## Which of the crystals that contain magnesium has the required effective electron mass?

Here we search 9 crystals that contain magnesium for an effective electron mass of 0.260 mₑ, allowing 0.009 mₑ either way. Every calculation is a WC run in ABINIT, made for one candidate before moving on. The crystal structures had been relaxed beforehand with PBEsol.

The table below gives the band gap of each candidate, taken from earlier calculations.

| candidate | band gap (eV) |
|---|---|
| RbLiMgF4 (P4/mmm) | 5.64 |
| K2MgH4 (I4/mmm) | 3.40 |
| Mg2Cd2Te3Se (Fmm2) | 1.32 |
| Mg3AsH3 (Pm-3m) | 1.90 |
| Mg3PH3 (Pm-3m) | 2.25 |
| Mg2HfSnO6 (P4/mmm) | 0.89 |
| MgSiN2 (I-42d) | 3.40 |
| Mg3H3N (Pm-3m) | 3.15 |
| Mg3SbH3 (Pm-3m) | 1.39 |

We are guided by earlier results for crystals that contain magnesium: within this group, a larger band gap mostly goes with a larger effective electron mass. We begin with Mg3SbH3, and its effective electron mass is found to be 0.235 mₑ. Too low, so a larger band gap is wanted. We take Mg3AsH3 (1.90 eV), which yields 0.253 mₑ. This is the crystal that meets the target of 0.260 mₑ, and we stop after two runs.